Finding the biaxial strain in the (001) plane that gives Cu2GeSe3 (Imm2) a chosen mean nearest-neighbour distance

At which biaxial strain in the (001) plane does the mean nearest-neighbour distance of Cu2GeSe3 (Imm2) reach 2.4172 Å, within 0.0004 Å? PET-OMat-S calculations in UPET answer this. Only -1.5, -1, -0.5 and 0 % are available as settings for the runs.

At -0.5 %, the first calculation yields 2.4142 Å.

The current result is too low. We use the fact that stretching a crystal usually moves its atoms apart and choose 0 % as the next setting. This run gives 2.4174 Å.

This matches the target 2.4172 Å within the tolerance, so no further run is needed. The search uses two runs.